At which biaxial strain in the (100) plane does the volume per atom of Cr2CuTe2S2 (Cm) reach 19.54 Å³ within 0.02 Å³? Determined by calculations with PBEsol in VASP. The available settings are limited to -2.25, -1.5, -0.75 and 0 %.

At 0 % the value is 19.68 Å³. The result is too high, and stretching a crystal usually gives it more volume. The search therefore continues with -0.75 %, giving 19.53 Å³. That matches 19.54 Å³ within tolerance, and the search stops here, after two runs. The setting for exactly 19.54 Å³, interpolated between runs, is about -0.700 %.